We want the pressure that brings the lattice parameter c of ZnSnO3 (R32) to 14.14 Å, with a tolerance of 0.01 Å. To find it, we run calculations with PBEsol in VASP at several settings. The available settings are limited to 0, 2.5, 5 and 7.5 GPa.

At 0 GPa, the first calculation gives 14.22 Å. With the result too high, we use a piece of physics: pressure usually shortens the lattice parameters. That puts the next setting at 2.5 GPa, and the calculation gives 14.14 Å. The result falls within the tolerance, so the search is finished after two runs.